A search was made for the strain along [0001] under uniaxial stress at which the mean nearest-neighbour distance of BiFeO3 (R3c) equals 2.0033 Å to within 0.0004 Å, using r2SCAN as implemented in VASP. Calculations are available only at 0, +1, +2 and +3 %, so the search is confined to these settings.

At 0 %, the initial run yields 2.0112 Å. With the first run placed at one end of the range of settings and its result too high, the remaining candidates all lay on one side, and the following run, at +1 %, gave 2.0085 Å. From the last two runs, a linear estimate puts the target at roughly +2.9 %. The closest setting that can be used is +3 %, where the value is 2.0032 Å. This lies within the tolerance, and the search ended there.